Calculations with PBEsol in VASP are used to find the biaxial strain in the (0001) plane at which the volume per atom of AlGaCu2O4 (P-3m1) matches 10.44 Å³, with a tolerance of 0.02 Å³. Runs were possible at -0.8, 0, +0.8 and +1.6 % only, and the discussion below is confined to these settings.

At -0.8 %, the initial calculation yields a value of 10.30 Å³. At +0.8 %, the calculation gives 10.57 Å³. This setting was selected because the preceding value was too low and because stretching a crystal usually gives it more volume.

The straight line defined by the last two results crosses the target at roughly +0.03 %. The run at 0 %, the nearest setting, gives 10.43 Å³. This lies within the tolerance, and the search therefore ends after three runs.